**Finding the pressure that gives Sr2ZrNbO6 (P4/mmm) its wanted volume per atom**

This search asks at which pressure Sr2ZrNbO6 (P4/mmm) reaches a volume per atom of 13.088 Å³, within 0.060 Å³. SIESTA with AM05 supplies the values. The available runs use 0, 5, 10 and 15 GPa, and nothing lies in between.

Starting at 10 GPa, we find 12.941 Å³. At this point the value is too low. The next run uses 5 GPa, because pressure lowers the volume per atom, and it gives 13.263 Å³. Between 5 GPa and 10 GPa, which sit next to each other among the settings, the result crosses 13.088 Å³. Neither value lies within the tolerance, so the search ends without a match. 10 GPa gives the nearest result, 12.941 Å³. Interpolating linearly, the target falls at about 7.7 GPa.